We search for the biaxial strain in the (001) plane that sets the density of NbC (rock salt) to 7.67 g/cm³ within 0.01 g/cm³. Each run uses PBE in GPAW. Calculations are available only at -0.8, 0, +0.8 and +1.6 %.

We start at 0 %. This gives 7.77 g/cm³. The result to date is too high. The next step follows from the fact that stretching a crystal usually lowers its density. Setting +0.8 % gives 7.67 g/cm³. It matches 7.67 g/cm³ within the tolerance. The search ends after two runs.